From a set of 10 films with (11-20) faces, a crystal with a surface energy of 1.84 J/m² is sought, with a tolerance of 0.06 J/m². The surface energy is computed for one candidate at a time using r2SCAN in VASP 6.6.1. Values of the mean nearest-neighbour distance from earlier calculations are available for each candidate and are shown in the table below.

```
candidate         crystal structure    film  mean nearest-neighbour distance (Å)
La2ZnNiO6(11-20)                R-3   5.5 Å                                 1.96
Cd4Te2SeS(11-20)                R3m   4.4 Å                                 2.61
Cd2SeS(11-20)                  P3m1   8.4 Å                                 2.53
LiBC(11-20)                P6_3/mmc   6.9 Å                                 1.73
GaInP2(11-20)                   R3m  10.0 Å                                 2.39
BaS(11-20)                NiAs type  10.9 Å                                 3.09
TaSiC2(11-20)                   R3m   6.4 Å                                 1.88
NaSbO3(11-20)                   R-3  10.7 Å                                 2.03
AlInO3(11-20)                   R3m  11.4 Å                                 1.89
PdSe(11-20)               NiAs type   3.8 Å                                 2.48
```

For films with (11-20) faces, previous results indicate that the surface energy is mostly lower where the mean nearest-neighbour distance is larger. The next candidate is chosen on this basis.

For AlInO3(11-20), the first crystal considered, the calculation gives 1.45 J/m². The value lies below the target. The search therefore moves to LiBC(11-20), whose mean nearest-neighbour distance of 1.73 Å is smaller, and obtains 2.91 J/m². From the last two results, a linear estimate indicates a mean nearest-neighbour distance of approximately 1.85 Å. The next candidate is therefore TaSiC2(11-20) (1.88 Å), with the result 1.93 J/m². No candidate remains to be evaluated within the expected interval. The results obtained and the selection rule place the mean nearest-neighbour distance of the wanted crystal between 1.88 Å and 1.89 Å, and no untried candidate lies there. The nearest value found was 1.93 J/m², for TaSiC2(11-20).